Tuning the band gap of WMoO6 (single layer) through the biaxial strain in its plane

Using LDA+SOC in GPAW, we search for the biaxial strain in its plane at which the band gap of WMoO6 (single layer) equals 1.330 eV to within 0.020 eV. Before these calculations were made, the crystal structures had been relaxed with a different method, HSE06. The calculations, however, can be carried out only at -0.8, 0, +0.8 and +1.6 %, so any answer has to come from among these settings.

At 0 %, the first calculation gives a value of 1.462 eV. This is too high, and a single run does not tell us which way to move, so we make a second run at +1.6 %. It gives 1.700 eV. The straight line through the two most recent runs crosses the target at about -0.89 %. Taking the closest available setting, -0.8 %, we find 1.327 eV. Since this is within the tolerance of the target, the search ends at this point.